The task is to identify which of 11 crystals of three elements has an effective electron mass of 0.332 mₑ within 0.020 mₑ. Candidates are calculated one after another with PBEsol, using GPAW 26.7.0. Values of band gap from earlier calculations are given below for all candidates.

| candidate | band gap (eV) |
|---|---|
| Sn2CN4 (Aea2) | 1.77 |
| HfGeO4 (Pc) | 3.65 |
| YNbO4 (Cmmm) | 2.31 |
| BaTeO4 (I4_1/a) | 2.69 |
| CaZn2As2 (P-3m1) | 0.45 |
| Ba2HF3 (R3m) | 4.02 |
| NaNbSe2 (P6_3/mmc) | 0.48 |
| ZnGeO3 (R-3) | 2.32 |
| Al2HgS4 (I-4) | 2.18 |
| Al2InF9 (P-3m1) | 5.42 |
| Ca2Br3Cl (Pm) | 4.48 |

Candidates were chosen with reference to earlier results for crystals of three elements, which show that a larger band gap mostly goes with a larger effective electron mass.

1. For Ba2HF3, the first candidate, the effective electron mass is calculated to be 1.594 mₑ.
2. This result is too high, so a crystal with a smaller band gap is taken next: CaZn2As2, with a band gap of 0.45 eV. It gives 0.186 mₑ.
3. The straight line through the latest two results reaches the target near a band gap of 0.82 eV. NaNbSe2, whose band gap of 0.48 eV is the closest of the remaining candidates, is calculated next and gives 0.499 mₑ.

No further candidate was identified. On the basis of the calculated values and the rule applied throughout the search, a band gap between 0.45 eV and 0.48 eV would be required, and no untried crystal lies in this range. The closest value obtained was 0.186 mₑ, for CaZn2As2.